We sought, among 9 crystals of space group F-43m, a crystal with a band gap of 1.86 eV to within 0.10 eV. Candidates were calculated one after another with PBE using PySCF. These calculations were performed on structures relaxed earlier with PBEsol.

For all candidates, the mean atomic mass is known in advance, as listed below.

| candidate | mean atomic mass (u) |
|---|---|
| Li2CuSb | 49.8 |
| BaSrZrHfO6 | 59.1 |
| CsRbPtCl6 | 69.6 |
| Li2AuSb | 83.2 |
| EuCdCuPd | 108.6 |
| Li2AgSb | 60.9 |
| LaGdAu4 | 180.7 |
| RbKNiF6 | 33.0 |
| BaSrHfTiO6 | 54.7 |

Earlier results establish a tendency within crystals of space group F-43m: those with a higher mean atomic mass mostly have a smaller band gap. The candidates were chosen with this in mind.

1. The calculation for BaSrZrHfO6, taken first, gives 3.44 eV.
2. Since the result is too high, Li2AuSb, whose mean atomic mass is higher at 83.2 u, was calculated next, giving 0.00 eV.
3. Linear estimation from the two most recent results points to a mean atomic mass of about 70.2 u. Among the remaining crystals, CsRbPtCl6, with 69.6 u, is closest and gave 1.90 eV.

As this value matches the target within the tolerance, the search ends with this crystal, after three runs in total.